### Adjusting pressure to reach a target density in Ti8Si5Ge3 (Cm)

To find the pressure at which Ti8Si5Ge3 (Cm) has a density of 5.25 g/cm³ within 0.01 g/cm³, runs at several settings are calculated with PBE in VASP 6.6.1. Calculations are available only at 0, 2, 4 and 8 GPa.

Starting at 0 GPa, the result is 4.96 g/cm³. The value found up to this point is too low. Pressure raises the density, so the search moves to 2 GPa, where the result is 5.04 g/cm³.

On a straight line through the last two runs, the target falls at roughly 7.2 GPa. The next run is therefore at 8 GPa, which gives 5.25 g/cm³. That is close enough to the target of 5.25 g/cm³, and the search stops here.